Target maximum zone-centre phonon frequency without LO shift among crystals of space group Pm-3m

Goal: a maximum zone-centre phonon frequency without LO shift of 466.07 cm⁻¹, within 10.00 cm⁻¹, among 8 crystals of space group Pm-3m. One candidate per run, calculated with PBEsol in Quantum ESPRESSO.

From earlier calculations, the candidates have the following values of bulk modulus:

| candidate | bulk modulus (GPa) |
|---|---|
| Co3PbN | 168.81 |
| YB6 | 177.12 |
| Mg3ZnO4 | 166.15 |
| MgNi3B | 167.07 |
| Sr4Te3S | 38.49 |
| ScAl3N4 | 241.11 |
| Sc3AlC | 106.52 |
| ZrW3N4 | 353.55 |

Within crystals of space group Pm-3m, candidates with a higher bulk modulus have mostly shown a higher maximum zone-centre phonon frequency without LO shift in earlier results, which directs the selection.

First, ZrW3N4 is calculated. Its maximum zone-centre phonon frequency without LO shift is 532.12 cm⁻¹. Too high. A candidate with a lower bulk modulus is next, ScAl3N4 (241.11 GPa), which gives 699.32 cm⁻¹. Against the rule of thumb, ScAl3N4 moved the result away from the target. Bulk modulus alone does not decide, and the search goes on. Next, with a lower bulk modulus: Co3PbN (168.81 GPa), giving 469.84 cm⁻¹. The search stops here, since this crystal matches 466.07 cm⁻¹.